Our task is to find the biaxial strain in the (001) plane for which the mean nearest-neighbour distance of CsRbICl (P4mm) comes to 3.3832 Å, allowing a deviation of 0.0050 Å. The calculations are done with PBEsol in Quantum ESPRESSO 7.5. Runs were not possible at arbitrary settings. We could use -3.6, -2.4, -1.2 and 0 % and no others.

To start, we try -1.2 %, which gives 3.3514 Å. The result so far is too low. Since stretching a crystal usually moves its atoms apart, the next setting should lie on the side that corrects this, so we ran 0 %, which gave 3.3807 Å. This result meets the target within the tolerance, so we stopped the search at this point.